### Volume per atom among crystals of space group Pnma

Search among 10 crystals of space group Pnma for a volume per atom of 8.98 Å³, within 0.70 Å³. Each volume per atom is calculated separately, with PET-OMAD-S in UPET. The mean atomic mass is known for all of them. It is listed below.

```json
[
  {"candidate": "Bi2Se3", "mean atomic mass (u)": 130.97},
  {"candidate": "LiO", "mean atomic mass (u)": 11.47},
  {"candidate": "HfNiSi", "mean atomic mass (u)": 88.42},
  {"candidate": "GaPd2", "mean atomic mass (u)": 94.19},
  {"candidate": "HfPdSi", "mean atomic mass (u)": 104.33},
  {"candidate": "NiGe", "mean atomic mass (u)": 65.66},
  {"candidate": "Ti2O3", "mean atomic mass (u)": 28.75},
  {"candidate": "HfPtSi", "mean atomic mass (u)": 133.89},
  {"candidate": "Sc2PbSe4", "mean atomic mass (u)": 87.57},
  {"candidate": "NaCaI3", "mean atomic mass (u)": 88.75}
]
```

The choice rests on earlier results for crystals of space group Pnma. In these, the mean atomic mass and the volume per atom mostly rise together.

1. The search begins with GaPd2, whose volume per atom is 14.32 Å³.
2. Too high. Next comes a crystal with a lower mean atomic mass, NiGe (65.66 u). Result: 13.10 Å³.
3. The last result is too high. So a crystal with a lower mean atomic mass is next: Ti2O3, with 28.75 u. It gives 8.85 Å³.

The result is within the tolerance. The search ends with this crystal.